The aim is to find the biaxial strain in the (001) plane at which the volume per atom of BaZr2PbO6 (Amm2) reaches 14.885 Å³, within 0.030 Å³. This is determined by calculations with PET-OMat-S in UPET 0.3.1. Of all conceivable settings, runs are possible only at -2.4, -1.2, 0, +1.2 and +2.4 %.

The first setting tested was 0 %, giving 15.112 Å³. Because stretching a crystal usually gives it more volume, a result that is too high indicates on which side the next setting lies. -2.4 % was therefore run, giving 14.879 Å³. With this result inside the tolerance, the search was concluded after two runs. Interpolation between the runs indicates that exactly 14.885 Å³ would be reached at about -2.34 %.